Which of 17 films with (100) faces has an ionisation energy of 7.1 eV, within 0.2 eV? The ionisation energy is calculated with PBE in CP2K, one candidate at a time. The geometries were not optimised in these calculations but taken from an earlier relaxation with PBEsol.

Earlier calculations provide the band gap of each candidate, as listed below.

\begin{tabular}{lrrr}
\hline
candidate & crystal structure & film & band gap (eV) \\
\hline
GaIn2P3(100) & Imm2 & 4.0 Å & 1.83 \\
ZrTiO4(100) & C2/m & 18.2 Å & 3.30 \\
Sc2TeSe2(100) & I-4m2 & 4.1 Å & 1.27 \\
LiInO2(100) & I4\_1/amd & 6.5 Å & 1.88 \\
CuAgS(100) & Cmcm & 7.8 Å & 1.51 \\
Rb2CdCl4(100) & I4/mmm & 10.4 Å & 3.35 \\
CoSbS(100) & Pmn2\_1 & 3.6 Å & 0.23 \\
ScGaO3(100) & C2/m & 6.3 Å & 3.70 \\
Ga5SbAs4(100) & Imm2 & 6.1 Å & 0.18 \\
AlGa2Bi3(100) & I-4m2 & 4.5 Å & 0.69 \\
RbTlO(100) & P4/nmm & 10.2 Å & 0.64 \\
GaPO4(100) & I-4 & 9.9 Å & 3.29 \\
SrHfO3(100) & I4/mcm & 11.4 Å & 3.94 \\
HfCdAs2O8(100) & I-4m2 & 10.3 Å & 2.57 \\
GeO2(100) & P4\_2/mnm & 6.6 Å & 2.19 \\
In5SbAs2P2(100) & I-4m2 & 8.6 Å & 0.72 \\
Zr5Ti5Se2O18(100) & – & 10 Å, Se at the surface & 2.10 \\
\hline
\end{tabular}

Earlier results for films with (100) faces show that those with a larger band gap mostly also have a higher ionisation energy, and this guides the choice among the candidates.

The first candidate is GeO2(100), whose ionisation energy comes out as 8.5 eV. Since the value is too high, the next candidate should have a smaller band gap. In5SbAs2P2(100), with 0.72 eV, gives 4.7 eV. A linear estimate from the last two results gives a band gap of about 1.65 eV. CuAgS(100) is nearest among those left. Its band gap is 1.51 eV, and it gives 5.5 eV. Since the value is too low, the next candidate should have a larger band gap. Zr5Ti5Se2O18(100), with 2.10 eV, gives 7.0 eV. With this value close to 7.1 eV, the search has found its crystal after four runs.